This section determines the biaxial strain in the (0001) plane at which AlIn2Sb2As (P3m1) attains a mean nearest-neighbour distance of 2.6620 Å, with a tolerance of 0.0020 Å. All runs use PBEsol in VASP 6.6.1. Only the settings -1.6, -0.8, 0, +0.8 and +1.6 % can be computed.

We begin at 0 %. The result is 2.6812 Å. The current value is too high. Since stretching a crystal usually moves its atoms apart, the setting should move accordingly. The next run uses -0.8 %. Its value is 2.6719 Å.

A linear estimate from the last two runs puts the target near -1.65 %. We run at -1.6 %, the closest available setting, and obtain 2.6629 Å. This value is close enough to the target of 2.6620 Å. No further run is needed.